### Finding the biaxial strain in the (001) plane that gives Pb2SeS (P4/mmm) a chosen volume per atom

The biaxial strain in the (001) plane is varied until the volume per atom of Pb2SeS (P4/mmm), calculated with PBE+SOC in VASP, lies within 0.1 Å³ of 27.3 Å³. Calculations are available only at -2.25, -1.5, -0.75 and 0 %.

A first run at 0 % yields 28.4 Å³.
So far the result is too high, and stretching a crystal usually gives it more volume. The search therefore continues with -1.5 %, giving 27.6 Å³.
A straight line through the last two runs reaches the target at about -2.06 %. The nearest available setting, -2.25 %, gives 27.3 Å³.
This meets the target of 27.3 Å³ within the tolerance after three runs.